This section searches 13 crystals that contain cadmium for a crystal with a band gap of 3.10 eV, allowing a deviation of 0.09 eV. Calculations with DD-RSH-CAM in VASP are carried out for one candidate after another. Structural relaxation was done separately, with HSE06, before the properties were calculated.

The mean atomic mass of each candidate is already known and is listed in the table below.

| candidate | mean atomic mass (u) |
|---|---|
| CdSiP2 (I-42d) | 50.61 |
| HfCd4SiO8 (P2/m) | 56.01 |
| Mg2Cd3Te5 (I-4m2) | 102.38 |
| CdGeP2 (I-42d) | 61.75 |
| CdSe (zinc blende) | 95.69 |
| Cd4SiSnO8 (P2/m) | 51.74 |
| MgCdS2 (P-4m2) | 50.21 |
| ZnCdSi2As4 (I-4) | 66.71 |
| Cd4SiGeO8 (P2/m) | 48.45 |
| CdS (wurtzite) | 72.23 |
| CdSe (wurtzite) | 95.69 |
| Mg2Cd3Se5 (I-4m2) | 78.07 |
| Mg2Cd3S5 (I-4m2) | 54.61 |

In earlier results for crystals that contain cadmium, those with a higher mean atomic mass mostly had a smaller band gap. The search relies on this trend when choosing candidates.

The first candidate is Cd4SiGeO8, whose band gap comes out as 3.25 eV. The value exceeds the target. The next choice is Cd4SiSnO8, which has a higher mean atomic mass of 51.74 u, and the calculation gives 3.04 eV. This crystal meets the target of 3.10 eV within the tolerance, and the search ends after two runs.